For Ga2AsP (Cm), we want the share of Ga replaced by Sn at which its distance to the site's neighbours equals 2.46 Å within 0.03 Å. Runs with r2SCAN in VASP 6.6.1 settle this. The settings available for the runs were 0, 5.56, 8.33 and 16.67 %, and no others.

The first run, at 5.56 %, gives 2.56 Å. That is too high, and one run does not tell us which way to go, so a second run follows at 8.33 %. It gives 2.58 Å. The last change took us further from the target, so 0 %, on the other side, comes next. It gives 2.40 Å. The search ends without a match. The target of 2.46 Å falls between the results for the neighbouring settings 0 % and 5.56 %, but both miss it by more than the tolerance. Of the two, 0 % comes closest with 2.40 Å, and a straight line between them meets the target at about 2.1 %.